At which share of Mn replaced by Fe does the density of Mn3Co2Ni7 (P2/m) come to 8.75 g/cm³, within 0.02 g/cm³? Calculations with r2SCAN in the unnamed code are used to answer this. Calculations are available only at the following settings: 0, 33.3, 66.7 and 100 %.

The first run, at 100 %, gives 8.86 g/cm³. The first run used the extreme setting at one end of the available range, and its value was already too high. Only settings on one side of it could therefore bring the value down, and the next run used 66.7 %, which gave 8.76 g/cm³. This is within the tolerance, and the search was stopped after two runs.